Crystals of space group C2/m that contain sulfur: picking a crystal with the desired formation energy

The question is which of these 12 crystals of space group C2/m that contain sulfur has a formation energy of -0.53 eV/atom, within 0.04 eV/atom. The formation energy is calculated with PET-MAD-S 1.6+D3(BJ) in UPET, one candidate at a time. The mean atomic mass is already known for every candidate and is listed below.

```
candidate     mean atomic mass (u)
Li2YBiS4                        55
Zn2Cd2SiGeS8                    51
Li2LaBiS4                       61
Hf2TiS6                         66
ZrSn3Se2S6                      66
Ga3Te2S                         83
GeSnSe2S2                       69
Mo2SeS3                         61
NaIn2AgS4                       61
SnSeS                           77
PtSnSe2S2                       89
Li2ScBiS4                       50
```

The choice follows a trend seen in earlier results for crystals of space group C2/m that contain sulfur: those with a higher mean atomic mass mostly have a higher formation energy as well.

1. For Hf2TiS6, the first candidate, the result is -1.79 eV/atom.
2. Too low. The next candidate is Ga3Te2S, whose mean atomic mass is higher at 83 u, and it gives -0.53 eV/atom.

With this result inside the tolerance, the search is complete after two runs.